This section determines the biaxial strain in the (11-20) plane that brings the minimum direct gap of NaCNO (R3m) to 5.186 eV within 0.002 eV. The calculations use r2SCAN in GPAW 26.7.0. The calculations cover only the settings -2, -1, 0, +1 and +2 %.

A first calculation at +1 % returns 5.138 eV. This value is too low, and one run does not tell us which way to go, so we add a second run at +2 %. It gives 5.087 eV. A straight line through the last two runs reaches the target at about +0.1 %. The nearest available setting is 0 %, and it gives 5.187 eV. Here the result reaches the target of 5.186 eV within the tolerance, and the search ends.